At which biaxial strain in the (001) plane does the in-plane stress of La3Y3TaNbO14 (P1) reach -3.314 GPa, within 0.300 GPa? We answer this with a series of SevenNet-0 calculations in SevenNet. Runs were possible at -1.6, -0.8, +0.8 and +1.6 % and at no other settings, which limits the question to these points.

The first run, at +1.6 %, gives 3.106 GPa. The value so far was too high. Because more stretching needs more tensile stress, the next run used +0.8 %, which gave 1.590 GPa.

From the last two runs, a linear estimate puts the target at roughly -1.79 %. At -1.6 %, the closest setting available, the result is -3.322 GPa. This lies within the tolerance, so the search ends here.